Screening crystals of space group R-3m for a given maximum zone-centre phonon frequency without LO shift

The task is to find a maximum zone-centre phonon frequency without LO shift of 552.8 cm⁻¹, within 20.0 cm⁻¹, among 12 crystals of space group R-3m. Candidates are calculated one at a time using PET-MAD-S 1.6 in UPET. The table lists the bulk modulus for each candidate, taken from earlier calculations.

| candidate | bulk modulus (GPa) |
|---|---|
| AlWN2 | 329.3 |
| TaNb6P7 | 144.2 |
| Zr2HfTi2N5 | 223.1 |
| Mo2SiC | 207.0 |
| Al2CS | 141.6 |
| ZrHf3N4 | 222.2 |
| Hf5SiN8 | 215.9 |
| Ge5SnN8 | 218.3 |
| Zn6As3P | 70.4 |
| LiSbTe2 | 30.2 |
| Zr2Nb2C3N | 235.6 |
| K4CdSb2 | 12.7 |

Among crystals of space group R-3m, a higher bulk modulus has mostly gone with a higher maximum zone-centre phonon frequency without LO shift in earlier results, and the search uses this as a guide. Starting with K4CdSb2, we obtain 220.3 cm⁻¹. The result falls short of the target. We move to a higher bulk modulus and take TaNb6P7 (144.2 GPa), which yields 426.5 cm⁻¹. From the last two results, a linear estimate points to a bulk modulus of roughly 224.7 GPa. Among those left, Zr2HfTi2N5 is closest with 223.1 GPa. It returns 556.2 cm⁻¹. The result for Zr2HfTi2N5, 556.2 cm⁻¹, is close enough to 552.8 cm⁻¹. That ends the search after three runs.